### Locating a wanted shear modulus among crystals of space group P2/m that contain nitrogen

This entry identifies which of 12 crystals of space group P2/m that contain nitrogen has a shear modulus of 152.2 GPa, within 4.0 GPa. It calculates the shear modulus for one candidate at a time with PET-OMat-S in UPET. Earlier calculations provide the volume per atom of every candidate. The table shows these values.

| candidate | volume per atom (Å³) |
|---|---|
| Sc7GaN8 | 11.346 |
| CrMo3N4 | 9.639 |
| Sc2AlInN4 | 11.177 |
| Sc6AlInN8 | 11.348 |
| SrMgZnN2 | 14.244 |
| Ta3WN4 | 10.725 |
| ZrHf2MoN4 | 11.414 |
| HfNb2N3 | 11.271 |
| ZrTi2VN4 | 10.111 |
| Y4Sc3GaN8 | 12.957 |
| HfTi5N6 | 10.002 |
| HfTi7N8 | 9.903 |

The search relies on a trend from earlier results for crystals of space group P2/m that contain nitrogen: where the volume per atom is larger, the shear modulus is mostly lower. ZrTi2VN4 comes first and gives 141.8 GPa. Since the value lies below the target, the search picks HfTi7N8, whose volume per atom of 9.903 Å³ is smaller. It gives 152.0 GPa. With this match, the search concludes after two runs.